For W5MoN6 (P-6m2), the question is which strain along [0001] under uniaxial stress gives a volume per atom of 10.339 Å³ within 0.006 Å³. It is answered with PBE calculations, run in VASP 6.6.1. The choice is limited to -2.25, -1.5, -0.75 and 0 %, since these are the only settings at which runs can be made.

The first run, at −0.75 %, gives 10.325 Å³. It is known that stretching a crystal usually gives it more volume. As the value obtained so far is too low, the search moves to 0 %, and the result there is 10.357 Å³. The target of 10.339 Å³ falls between the results for −0.75 % and 0 %, which are adjacent settings, and neither result is close enough. Of the two, −0.75 % comes nearest with 10.325 Å³. Interpolating linearly, the target would be met at roughly −0.42 %.